Screening crystals of four elements by maximum zone-centre phonon frequency without LO shift

We calculate the maximum zone-centre phonon frequency without LO shift of 14 crystals of four elements one after the other with PET-OMat-S in UPET, until a value lies within 20.00 cm⁻¹ of 623.31 cm⁻¹.

Earlier calculations give the mean nearest-neighbour distance of each candidate, listed below.

\begin{tabular}{lrr}
\hline
candidate & structure & mean nearest-neighbour distance (Å) \\
\hline
AlCo4Ni2Pt & R-3m & 2.419 \\
ZrTi6PtSi8 & Pm & 2.500 \\
Al3NiCuRu & Amm2 & 2.536 \\
Sc2TiS4Cl2 & I4/mmm & 2.427 \\
Al3NiAgIr & P4mm & 2.584 \\
Cd2Co3Ni3C2 & P-4m2 & 2.078 \\
Al2In4Sb3P3 & Cm & 2.594 \\
NiPd3PtSi5 & P4mm & 2.593 \\
GaB3SbAs3 & R3m & 2.204 \\
Pb4TeSe2S & Pmmm & 3.075 \\
Mn2CoAuP2 & Pmn2\_1 & 2.295 \\
Zn2HgSeS2 & P3m1 & 2.431 \\
HfSiGe2O8 & I-4 & 1.785 \\
Ga3SbTe5Se & Cm & 2.694 \\
\hline
\end{tabular}

The search draws on a trend seen earlier for crystals of four elements: a larger mean nearest-neighbour distance mostly comes with a lower maximum zone-centre phonon frequency without LO shift.

We start with Zn2HgSeS2: 305.58 cm⁻¹.

That is too low, so a crystal with a smaller mean nearest-neighbour distance comes next: HfSiGe2O8, with a mean nearest-neighbour distance of 1.785 Å. It gives 806.21 cm⁻¹.

Joining the last two results by a straight line gives a mean nearest-neighbour distance of roughly 2.021 Å. Among those left, Cd2Co3Ni3C2 is nearest at 2.078 Å. It yields 630.29 cm⁻¹.

This crystal fits the requirement within the tolerance, which completes the search after three runs.